Biaxial strain in the (10-10) plane needed to reach a target volume per atom in ScInN2 (R-3m)

We look for the biaxial strain in the (10-10) plane at which the volume per atom of ScInN2 (R-3m) equals 12.57 Å³, allowing a tolerance of 0.03 Å³. The answer comes from calculations with PBE in SIESTA. Keep in mind that runs exist only for 0, +1, +2 and +3 %, so the answer must be one of these settings.

The search starts at 0 %, and the value there is 12.39 Å³.

The value so far is too low. Since stretching a crystal usually gives it more volume, the next setting to try is +1 %, which gives 12.57 Å³.

Since this lies within the tolerance, the search is finished.